# Selecting from sheets that contain tellurium by ionisation energy

Among 9 sheets that contain tellurium, one with an ionisation energy of 4.797 eV is sought. The tolerance is 0.030 eV. Candidates are calculated one after another with PBE+D3 in PySCF. These calculations start from structures relaxed with PBE+D3(BJ).

The band gap of each candidate is known from earlier calculations. The table lists these values.

<table>
<tr><th>candidate</th><th>form</th><th>band gap (eV)</th></tr>
<tr><td>Sb4Te3Se3</td><td>single layer</td><td>0.553</td></tr>
<tr><td>Ga2TeSe</td><td>2 layers</td><td>0.999</td></tr>
<tr><td>Sb2Te2Se</td><td>2 layers</td><td>0.421</td></tr>
<tr><td>Sb2Te3</td><td>3 layers</td><td>0.230</td></tr>
<tr><td>BiSbTeSe2</td><td>single layer</td><td>0.905</td></tr>
<tr><td>InTe</td><td>single layer</td><td>1.672</td></tr>
<tr><td>Bi2Te3</td><td>single layer</td><td>1.038</td></tr>
<tr><td>GaInTe2</td><td>single layer</td><td>1.492</td></tr>
<tr><td>BiSbTe3</td><td>single layer</td><td>0.826</td></tr>
</table>

Among sheets that contain tellurium, a larger band gap mostly goes with a higher ionisation energy. The search uses this to pick candidates.

The search starts with InTe. The result is 5.466 eV. This result is too high. A crystal with a smaller band gap is therefore next. This is Bi2Te3, with a band gap of 1.038 eV. It gives 5.345 eV. This is above the target. The next crystal is Sb2Te2Se, whose band gap of 0.421 eV is smaller. It gives 4.776 eV. The tolerance is met. The search ends after three runs.